Looking for the biaxial strain in the (100) plane that gives AlH3O3 (P2_1/c) a band gap of 5.57 eV (within 0.01 eV). Using PBEsol+D3(BJ) in GPAW 26.7.0. Relaxation was done separately, with PBE+D3(BJ). Settings are limited to -3, -2, -1 and 0 %. Other values cannot be run.

At 0 % the value is 5.48 eV.

The first run used the setting at one end of the range. Its value was too low. Only settings on one side are left, so -2 % is next. It gives 5.66 eV.

From a straight line through the last two results: about -1.0 %. Nearest setting, -1 %, gives 5.57 eV.

Close enough to 5.57 eV. Search done after three runs.